To find the pressure at which the lattice parameter a of HfV2SiC4 (P3m1) comes to 3.27 Å, give or take 0.01 Å, I did a series of r2SCAN runs in VASP 6.6.1. The only settings available for runs are 0, 4, 8 and 16 GPa.

At 4 GPa the result is 3.30 Å. The result so far is too high. Since pressure usually shortens the lattice parameters, I moved to 16 GPa, which gives 3.27 Å. This lies within the tolerance, which ends the search after two runs.